Crystals that contain zirconium: selecting by transverse speed of sound

Which of these 12 crystals that contain zirconium has a transverse speed of sound of 1.4 km/s, within 0.1 km/s? Each candidate is calculated in turn, with SevenNet-0 in SevenNet. From earlier calculations, the volume per atom is known for every candidate. It is listed below.

```
candidate    structure  volume per atom (Å³)
ZrHf3N4           Cmmm                11.846
ZrNbCrN3          I4mm                10.733
ZrHfGe2O8         C2/m                11.686
Sr2ZrSnO6         P4mm                14.409
Zr5HfAgAu2        Fmm2                21.193
MgZrAl2O6       P4/mmm                 9.800
Zr3HfN4         P4/mmm                12.147
Zr4C3O            R-3m                12.930
Zr4HfP3C2         R-3m                16.212
Sr2ZrTaO6       P4/mmm                14.139
Zr2HfSi3O12         P2                16.468
LiZr2BiO6           R3                13.655
```

The choice rests on earlier results for crystals that contain zirconium. In these, the transverse speed of sound mostly falls as the volume per atom rises.

1. The first candidate is Sr2ZrSnO6. Its transverse speed of sound comes out at 3.2 km/s.
2. The last result is too high. So a crystal with a larger volume per atom is next: Zr5HfAgAu2, with 21.193 Å³. It gives 1.5 km/s.

That is close enough to 1.4 km/s. This crystal is the answer.